I tried to determine the pressure at which HfN (rock salt) reaches a volume per atom of 11.0 Å³, allowing a deviation of 0.1 Å³. All runs were done with PBE in Quantum ESPRESSO 7.5. Runs were possible only at 0, 5, 10 and 20 GPa, so I had to choose from these values.

I started at 0 GPa and got 11.7 Å³. The value so far was too high. Since pressure lowers the volume per atom, I moved to 5 GPa, which gave 11.5 Å³.

A straight line through the last two runs reaches the target at about 17.5 GPa. The nearest setting I could use was 20 GPa, and it gave 11.0 Å³. Since this lies within the tolerance, I took it as the final result and stopped.